Here we look for a crystal among 9 crystals of space group R-3m with a minimum direct gap of 1.60 eV, within 0.06 eV, calculating the minimum direct gap with TPSS in VASP 6.6.1 candidate by candidate. Before these calculations, all structures had been relaxed with PBEsol.

Each candidate's mean atomic mass is already available, as listed here.

```
candidate  mean atomic mass (u)
Na3Li2F5                     18
YbPbS2                      111
YbPbSe2                     135
RbLaS2                       72
CaPbTe2                     126
ScInN2                       47
Y2ScInN4                     49
YbPbTe2                     159
AlCuO2                       31
```

As a guide, earlier results show that crystals of space group R-3m with a higher mean atomic mass mostly have a smaller minimum direct gap.

The first candidate is YbPbSe2, and its minimum direct gap comes out as 1.33 eV.

To bring the value up, a crystal with a lower mean atomic mass is needed. CaPbTe2, with a mean atomic mass of 126 u, gives 1.58 eV.

This is the crystal that was being looked for, so the search ends here.